Selection of films that contain scandium by band gap

The question was which of 13 films that contain scandium had a band gap of 2.17 eV, within 0.09 eV. It was answered by PBEsol calculations in Quantum ESPRESSO, one candidate after another.

Values of the mean nearest-neighbour distance were available from earlier calculations for all candidates. They are collected in the table below.

```
candidate        crystal structure    film  mean nearest-neighbour distance (Å)
Sc3Al2N5(110)               I4/mmm   4.3 Å                                 2.05
ScIr3(111)              Cu3Au type  11.2 Å                                 2.71
YSc4N5(110)                   I4/m   5.1 Å                                 2.05
ScAlN2(11-20)                 P3m1   8.3 Å                                 1.90
ScNbO4(001)                   P2/c  10.1 Å                                 1.92
ScGaHgO4(11-20)                R3m   6.7 Å                                 1.96
ScN(001)                 rock salt   9.0 Å                                 2.17
ScTaN2(11-20)             P6_3/mmc   7.6 Å                                 2.09
Sc2CO(11-20)                 P-6m2   7.5 Å                                 2.10
Sc2SeSO(11-20)              P6_3mc   3.6 Å                                 2.23
ScVSi2Ge2(010)                Amm2   7.3 Å                                 2.52
Sc3In2N5(100)                 C2/m  14.0 Å                                 2.14
ScAl5N6(010)                  C2/m  13.2 Å                                 1.98
```

Candidates were chosen using a trend seen in earlier results for films that contain scandium, where a larger mean nearest-neighbour distance mostly came with a smaller band gap. The first calculation, for Sc2CO(11-20), gave a band gap of 0.25 eV. The value fell short of the target, so the search moved to a smaller mean nearest-neighbour distance, taking ScAlN2(11-20) (1.90 Å). It gave 2.16 eV. This crystal satisfied the target within the tolerance, and no further candidates were checked.